The question here is which share of Ti replaced by Sc gives Ti (hcp) a bulk modulus of 96.37 GPa, within 3.00 GPa. I calculated it with PET-OMAD-S in UPET 0.3.1. I have 0, 12.5, 50, 87.5 and 100 % to choose from when setting up runs, and nothing in between.

I began with 50 % and got 67.32 GPa.
Since the result is too low and I could not yet tell which way to move, I tried 0 %: 108.76 GPa.
A straight line through the last two runs reaches the target at about 15 %. The nearest setting available is 12.5 %, which gives 98.17 GPa.
That is within the tolerance, so the search ends here.